## Locating the share of Sb replaced by As at which In4Sb3P (Pmm2) attains a target lattice parameter c

Using UPET at the PET-OMat-S level, we search for the share of Sb replaced by As at which In4Sb3P (Pmm2) attains a lattice parameter c of 6.3404 Å, to within 0.0200 Å. No settings other than 0, 33.3, 66.7 and 100 % were included in the calculations.

An initial run at 0 % yields 6.4572 Å. The starting setting lay at the end of the available range and produced a value that was too high. Only settings on one side are thus admissible, and 33.3 %, tested next, gives 6.3371 Å. This value meets the target within the tolerance, and no further calculations are required.